**Searching crystals that contain niobium for a wanted mean nearest-neighbour distance**

Among 10 crystals that contain niobium, the aim is one with a mean nearest-neighbour distance of 2.421 Å, within 0.030 Å. Candidates are calculated one after another with LDA in VASP. For every candidate, the mean atomic mass is known in advance:

```
candidate           mean atomic mass (u)
NbW3S8 (P-6m2)                     75.08
La2YNbO7 (Ama2)                    51.97
TaNbCu2O6 (R-3)                    49.69
Nb3AlGa2N8 (Pm)                    39.80
Ti4NbN5 (R-3m)                     35.44
Ta2NbAl6 (C222)                    68.52
Hf5Nb3 (Pm)                       146.40
Na2TaNbO6 (P4/mmm)                 41.58
Nb5Mo3 (R32)                       94.05
Na2TaNbO6 (R-3)                    41.58
```

In earlier results for crystals that contain niobium, the mean nearest-neighbour distance was mostly larger where the mean atomic mass was higher. I took this as the guide for the search.

The search begins with Nb5Mo3, whose mean nearest-neighbour distance is 2.619 Å. Above the target. NbW3S8 has a lower mean atomic mass, 75.08 u, and gives 2.405 Å. This is the crystal I was looking for, so the search ends here.